Using revPBE+D3 in SIESTA, we search for the shear strain between [11-20] and [1-100] that gives RbLuSe2 (R-3m) a band gap of 2.002 eV, within a tolerance of 0.010 eV. Calculations can be done at 0, +2.25, +4.5 and +6.75 % and at no other settings.

The first run, at 0 %, gives 2.106 eV. We started at the edge of the range and landed too high. From here the search can only go one way, so we try +4.5 %. This gives 1.977 eV. Since 0 % and +4.5 % bracket the target, the next run is at +2.25 %, between them, and gives 2.044 eV. No setting works here. The settings +2.25 % and +4.5 % are neighbours, and the target 2.002 eV falls between their results without either being close enough. The best we can do is +4.5 %, at 1.977 eV. Interpolating linearly, the target would be hit at about +3.7 %.